Calculations with PBEsol in VASP 6.6.1 are used to search 9 crystals that contain fluorine. The target is a band gap of 1.17 eV, with a tolerance of 0.20 eV. One candidate is calculated at a time.

We begin with known results. Earlier calculations provide the volume per atom of each candidate, as listed below.

| candidate | structure | volume per atom (Å³) |
|---|---|---|
| CsRb2MoF6 | Fm-3m | 21.69 |
| LuAsF6 | R-3 | 10.90 |
| AgPbSeF | P4/nmm | 19.55 |
| H4NF | P6_3mc | 9.89 |
| CsSnF3 | cubic perovskite | 21.00 |
| MgF2 | rutile | 10.87 |
| KMgF3 | P4/mmm | 12.66 |
| Cs2BrF | R-3m | 34.98 |
| KMgF3 | cubic perovskite | 12.63 |

Earlier results for crystals that contain fluorine show a pattern. Those with a larger volume per atom mostly have a smaller band gap. This guides the choice of candidates. We begin with LuAsF6. The result is 4.59 eV. This is too high. The next candidate should have a larger volume per atom. We take CsRb2MoF6, with a volume per atom of 21.69 Å³. It gives 0.95 eV. A linear estimate from the last two results points to a volume per atom near 21.04 Å³. The closest candidate left is CsSnF3, with 21.00 Å³. Its value is 1.36 eV. This meets the target. The value for CsSnF3 is 1.36 eV, close enough to 1.17 eV. The search took three runs.